### Which pressure gives Ba2TiPbO6 (P4/mmm) the lattice parameter c I wanted

At what pressure does Ba2TiPbO6 (P4/mmm) reach a lattice parameter c of 8.262 Å, within 0.009 Å? I worked it out with SevenNet-0 calculations in SevenNet. Keep in mind that I can only compute at 0, 2.5, 5, 7.5 and 10 GPa.

I started at 0 GPa and got 8.308 Å.

So far the value is too high. We know that pressure usually shortens the lattice parameters, so the next setting I tried was 5 GPa. It gave 8.209 Å.

The straight line through the last two results hits the target around 2.3 GPa. The closest setting is 2.5 GPa, and that gives 8.256 Å.

This is close enough to 8.262 Å, so no further runs were needed.

Here are all the runs I just described, in the order I made them:

| pressure (GPa) | c (Å) |
|---|---|
| 0 | 8.308 |
| 5 | 8.209 |
| 2.5 | 8.256 |